This search looks for the biaxial strain in the (0001) plane that gives Zn6Te2SeS3 (P3m1) an in-plane stress of -1.78 GPa. The tolerance is 0.30 GPa. Each run uses Stillinger-Weber in LAMMPS 22 Jul 2025. Only -1.6, -0.8, +0.8 and +1.6 % can be used. Other settings are not available for runs.

The first run is at +1.6 %. It gives 2.90 GPa.
The value so far is too high. It is known that more stretching needs more tensile stress. The next setting is therefore +0.8 %. It gives 1.53 GPa.
The last two runs define a straight line. It meets the target near -1.13 %. The run is made at -0.8 %, the nearest setting, and gives -1.66 GPa.
Result at -0.8 %: -1.66 GPa. It meets the target. The search needed three runs.